Search among sheets that contain tungsten for a set ionisation energy

Task: find which of 13 sheets that contain tungsten has an ionisation energy of 4.328 eV, within 0.040 eV. The ionisation energy is calculated for one candidate at a time, with HSE06@PBE in GPAW. The input structures had already been relaxed using r2SCAN+D3(BJ).

Earlier runs already give the band gap for all candidates. See the table.

```
candidate          form  band gap (eV)
WTeSe          4 layers            1.2
WMo2Se6    single layer            2.0
W2MoS6     single layer            2.2
WS3        single layer            1.6
WMoSe4     single layer            2.0
WS2        single layer            2.4
WMo3S8         2 layers            1.7
W2TeSe3        2 layers            1.7
WMoSe2S2       5 layers            1.4
WMoTe2S2       3 layers            1.5
W2SeS3     single layer            2.3
W2MoSe2S4  single layer            2.2
WMoTe4     single layer            1.5
```

Earlier results for sheets that contain tungsten show that a larger band gap mostly goes with a higher ionisation energy. This guides the choice. W2SeS3 is calculated first and gives 5.706 eV. Too high. We choose WTeSe, with a smaller band gap of 1.2 eV. It gives 4.304 eV. The target was 4.328 eV. This crystal meets it, so the search stops.